Picking a crystal with a given longitudinal speed of sound from crystals that contain indium

This search goes through 10 crystals that contain indium to find one with a longitudinal speed of sound of 6.2 km/s, within 0.1 km/s. The longitudinal speed of sound is calculated for one candidate at a time, using MACE-MPA-0 in MACE. For each candidate, the volume per atom is already known from earlier calculations:

\begin{tabular}{lrr}
\hline
candidate & structure & volume per atom (Å³) \\
\hline
YSc3InN5 & Imm2 & 12.48 \\
InPbO3 & cubic perovskite & 14.89 \\
InCu3O2 & Cmme & 15.78 \\
GaIn2Tl2Sb5 & Imm2 & 35.50 \\
GaInO3 & R3c & 11.43 \\
Mg3GaInO6 & R3m & 12.20 \\
GaIn3SbAs3 & Amm2 & 29.93 \\
Al2In3As5 & Imm2 & 26.93 \\
Na5In3O4 & I4/mmm & 17.37 \\
Na2GaInS4 & I-4 & 25.50 \\
\hline
\end{tabular}

Among crystals that contain indium, a larger volume per atom has mostly gone together with a lower longitudinal speed of sound in earlier results, which helps guide the choice here.

The first candidate is Na5In3O4, and its longitudinal speed of sound comes out as 4.4 km/s.

The result is below the target, so we move to a smaller volume per atom and try GaInO3, at 11.43 Å³. It gives 6.2 km/s.

This crystal meets the target of 6.2 km/s within the tolerance, and the search ends.